This section looks for the pressure that brings the lattice parameter a of CrB2 (P6/mmm) to 2.9253 Å within 0.0030 Å. Each run is a PBE calculation in Quantum ESPRESSO 7.5. Calculations are limited to this set: 0, 4, 8 and 16 GPa.

Our starting point is 0 GPa, with a result of 2.9605 Å.
The result so far is too high. Since pressure usually shortens the lattice parameters, the next run uses 8 GPa, which gives 2.9330 Å.
We moved in the right direction but are not there yet. The next run, further on at 16 GPa, gives 2.9155 Å.
Here the search runs out of settings. 2.9253 Å lies between what 8 GPa and 16 GPa give, but both results are outside the tolerance. The nearer one comes from 8 GPa, with 2.9330 Å. A straight line between the two results suggests about 11.5 GPa as the setting that would reach the target.